Calculations with PET-OMat-S in UPET 0.3.1 were used to find the strain along [001] under uniaxial stress at which the uniaxial stress of NbCrS4 (Cmmm) came to 1.9 GPa, to within 0.2 GPa. Runs were available for -2, -1, +1 and +2 %, and only for these.

A first run was made at -2 %. It gave -1.9 GPa.

It is known that more stretching needs more tensile stress. With the value too low, +1 % was chosen next and gave 1.1 GPa.

The straight line through the last two points crossed the target at about +1.8 %. At +2 %, the nearest setting, the result was 2.0 GPa.

The result lay within the tolerance of the target, so no further runs were made.

All runs are collected in the table below, in the sequence in which they were performed.

| strain (%) | uniaxial stress (GPa) |
|---|---|
| -2 | -1.9 |
| 1 | 1.1 |
| 2 | 2.0 |